The question addressed is which of 9 crystals of space group Cm has a minimum optical phonon frequency of 71.6 cm⁻¹, within 3.0 cm⁻¹. The minimum optical phonon frequency is calculated one candidate at a time with PET-OMAD-S+D3(BJ) in UPET 0.3.1.

Earlier calculations provide the bulk modulus of every candidate, as shown below.

<table>
<tr><th>candidate</th><th>bulk modulus (GPa)</th></tr>
<tr><td>Zn6Se5S</td><td>70.1</td></tr>
<tr><td>AlGaInN3</td><td>174.0</td></tr>
<tr><td>Al5GaAs2P4</td><td>82.0</td></tr>
<tr><td>Sc2AlInN4</td><td>203.8</td></tr>
<tr><td>AlGaInAs3</td><td>66.1</td></tr>
<tr><td>YSc5GaN7</td><td>197.0</td></tr>
<tr><td>AlGaInSb3</td><td>52.0</td></tr>
<tr><td>Al4SbAsP2</td><td>72.9</td></tr>
<tr><td>Al5GaP4N2</td><td>106.5</td></tr>
</table>

Earlier results for crystals of space group Cm show that those with a higher bulk modulus mostly have a higher minimum optical phonon frequency. This trend is used to guide the choice of candidates.

A first calculation was made for Sc2AlInN4, giving 162.8 cm⁻¹. That is too high, so the next candidate should have a lower bulk modulus: AlGaInSb3, with a bulk modulus of 52.0 GPa. It gives 42.3 cm⁻¹. A linear estimate from the last two results places the target near a bulk modulus of 88.9 GPa. The closest remaining candidate is Al5GaAs2P4, at 82.0 GPa, for which 62.7 cm⁻¹ was obtained. From a straight line through the last two points, the target is expected at a bulk modulus of about 95.1 GPa. The run was made for Al5GaP4N2, whose bulk modulus of 106.5 GPa is closest, giving 84.0 cm⁻¹. The search has been concluded without a match. On the basis of the results obtained so far and the rule used to guide the search, the wanted crystal is expected to have a bulk modulus between 82.0 GPa and 106.5 GPa, but none of the untried candidates falls in that range. The closest result, 62.7 cm⁻¹, was obtained for Al5GaAs2P4.